Among 10 films that contain bromine, we seek one whose ionisation energy is 4.92 eV, to within 0.06 eV. Runs in SIESTA with PBE give the ionisation energy candidate by candidate. A prior relaxation with PBEsol supplies the structures used here. Earlier calculations supply the band gaps listed here for all candidates.

```
candidate	crystal structure	film	band gap (eV)
Cs5Br4Cl(100)	I4/m	22.6 Å	4.3
CsVBr3(11-20)	P6_3/mmc	7.5 Å	0.6
LiBr(001)	–	14 Å, Li at the surface	5.3
MnSbS2Br(010)	C2/m	3.8 Å	1.1
Cs3Rb3IBr2Cl3(010)	Cmm2	8.7 Å	4.2
Si3Br(111)	–	9 Å, H-capped, Br at the surface	0.9
Li3Ag2Br5(001)	–	14 Å, Ag at the surface	1.4
K5Br2Cl3(100)	Immm	9.0 Å	4.5
Li3Cu2Br5(001)	–	14 Å, Cu at the surface	1.2
YTlBr4(010)	Cmmm	5.2 Å	3.2
```

In films that contain bromine, a larger band gap usually comes with a higher ionisation energy, according to earlier results. The search relies on this.

The first candidate is Li3Cu2Br5(001), with an ionisation energy of 4.79 eV.

The value is too low. Next comes Li3Ag2Br5(001), with a larger band gap of 1.4 eV, and it gives 4.90 eV.

This crystal is the one the search looks for, and the search ends after two runs.